**Setting the lattice parameter c of Ga2Ge2O5 (P-3m1) by adjusting the pressure**

This page records a search for the pressure at which the lattice parameter c of Ga2Ge2O5 (P-3m1) comes to 12.43 Å, with a tolerance of 0.01 Å. All runs use LDA in CP2K. The runs are restricted to 0, 0.5, 1 and 1.5 GPa. No other settings can be used.

The first run, at 0 GPa, gives 12.58 Å. The value so far is too high. Since pressure usually shortens the lattice parameters, the next run moves to 1 GPa, which gives 12.46 Å. That was a move in the right direction, though not far enough, so we go on to 1.5 GPa, which gives 12.43 Å. The result lies within the tolerance, which ends the search after three runs.